For WSi2 (I4/mmm), we look for the biaxial strain in the (110) plane that brings the density to 10.46 g/cm³, within 0.05 g/cm³. Each run uses HSE06 in the unnamed code. The runs are limited to -3, -1.5, 0, +1.5 and +3 %, and nothing in between.

The first run, at 0 %, gives 9.94 g/cm³. Right now we are too low. Here the physics helps: stretching a crystal usually lowers its density. That points us to -1.5 %, which gives 10.19 g/cm³. Fitting a straight line to the last two results, we land at roughly -3.1 %. The closest setting is -3 %, and there we get 10.46 g/cm³. We are within the tolerance now, so we can stop. In total it takes three runs.